The goal is a crystal with a minimum direct gap of 1.159 eV, within 0.050 eV, from among 12 crystals that contain zinc. Each candidate is computed separately using PBEsol+D3 in PySCF. Prior to the calculations, each structure was relaxed using PBEsol. For all candidates, the mean atomic mass is known in advance. The values are as follows.

```
candidate    structure  mean atomic mass (u)
ZnCd3S4          P-43m                  66.4
ZnSe       zinc blende                  72.2
ZnCd3Te4         P-43m                 114.1
Zn4TeSe2S         P3m1                  72.4
Zn3TeSeS          P3m1                  72.5
ZnCd3Se4         P-43m                  89.8
Zn2SeS              Cm                  60.4
ZnGa4CdO8        F-43m                  41.8
KZnSb            P-6m2                  75.4
Zn2SeS             R3m                  60.4
Zn3SeS2           P3m1                  56.5
Zn2SeS           P-4m2                  60.4
```

In earlier results for crystals that contain zinc, the mean atomic mass and the minimum direct gap mostly move in opposite directions: a higher mean atomic mass comes with a smaller minimum direct gap. The search uses this.

Zn2SeS (Cm) is calculated first and gives a minimum direct gap of 1.534 eV. Since the value is too high, the search moves to a higher mean atomic mass. Zn3TeSeS, with 72.5 u, gives 0.284 eV. A linear estimate places the target at a mean atomic mass of about 64.0 u. Among those not yet calculated, ZnCd3S4 comes closest with 66.4 u. It yields 1.149 eV. This is the crystal sought. The search ends after three runs.